The aim is the biaxial strain in the (110) plane at which Sr2TiSnO6 (Fm-3m) has a volume per atom of 12.91 Å³ (tolerance 0.01 Å³). Runs were done with rigid-ion Morse in LAMMPS. The setting can only take the values -0.5, 0, +0.5 and +1 %.

I began at -0.5 % and got 12.65 Å³. The value so far is too low. Since stretching a crystal usually gives it more volume, the next setting to try is +0.5 %, which gives 12.82 Å³. Fitting a line through the last two results puts the target near +1.03 %. I ran the nearest setting, +1 %: 12.91 Å³. That is close enough to 12.91 Å³ to be within the tolerance, so no further runs are needed.

The full list of runs, in order of execution:

| strain (%) | volume per atom (Å³) |
|---|---|
| -0.5 | 12.65 |
| 0.5 | 12.82 |
| 1 | 12.91 |